**Finding the pressure that gives SiC (zinc blende) a target lattice parameter a**

We look for the pressure at which SiC (zinc blende) has a lattice parameter a of 4.2678 Å, within 0.0040 Å, and run PBEsol calculations in Quantum ESPRESSO to find it. The data set contains runs at 0, 5, 10 and 15 GPa only.

The search begins at 0 GPa, which gives 4.3567 Å. Because the value is too high and pressure usually shortens the lattice parameters, the search chooses 5 GPa next. That run returns 4.3253 Å.

The last two runs, joined by a straight line, point to about 14.2 GPa. The closest available setting, 15 GPa, gives 4.2698 Å. With this result inside the tolerance, the search is complete.

The table below lists every run described above, in the order we made them.

\begin{tabular}{lr}
\hline
pressure (GPa) & a (Å) \\
\hline
0 & 4.3567 \\
5 & 4.3253 \\
15 & 4.2698 \\
\hline
\end{tabular}